## AgPN2 (I-42d): change in volume per atom controlled by pressure

For AgPN2 (I-42d), the pressure is sought at which the change in volume per atom equals -3.6 % within 0.2 %. All runs use r2SCAN in the unnamed code. The data cover the settings 4, 8, 12 and 16 GPa and no others.

A first calculation at 12 GPa returns -5.2 %. The result falls short of the target. To find the direction, a second run follows at 4 GPa and yields -1.9 %. On a straight line through the previous two results the target falls at about 8.1 GPa. Running at 8 GPa, the nearest setting, gives -3.7 %. That result meets the target of -3.6 % within the tolerance, so no further runs are needed.